Strain normal to the plane of SrHfRu4Si4 (C2/m) as a function of biaxial strain in the (010) plane

Task: find the biaxial strain in the (010) plane at which SrHfRu4Si4 (C2/m) has a strain normal to the plane of -0.692 %, give or take 0.100 %. Each run uses PBEsol in VASP. The available settings are -1.6, -0.8, +0.8 and +1.6 %. No others can be run.

The first run is at +1.6 %. It gives -1.473 %. The current value is too low. It is known that a crystal that is stretched in a plane usually gets thinner across it. This points towards -0.8 %, which gives 0.726 %. From the last two runs, a linear estimate gives roughly +0.75 %. The closest setting we can use is +0.8 %. There the value is -0.728 %. The result falls within the tolerance. No further runs are needed.

The runs above are summarised in the table that follows, in the order in which they were made.

```
strain (%)  normal strain (%)
1.6                    -1.473
-0.8                    0.726
0.8                    -0.728
```